The thickness of a hydrogen-capped film with (111) faces that brings Si (diamond) to a chosen minimum direct gap

At what thickness of a hydrogen-capped film with (111) faces does the minimum direct gap of Si (diamond) reach 1.50 eV, within 0.01 eV? Calculations with WC in SIESTA 5.4.2 answer the question. The calculations could be run only at 9.4, 12.6, 15.7 and 18.8 Å.

The first run, at 12.6 Å, gives 1.60 eV. That is too high. A single run does not show which way to go, so a second run follows at 9.4 Å. It gives 1.70 eV. The last step went the wrong way. So the next run is at 15.7 Å, on the other side. It gives 1.54 eV. The step helped, but it fell short. We go further, to 18.8 Å. There the value is 1.50 eV. This meets the target closely enough, and the search ends.

For reference, the following table collects each run from the text in its original order.

```
thickness (Å)	minimum direct gap (eV)
12.6	1.60
9.4	1.70
15.7	1.54
18.8	1.50
```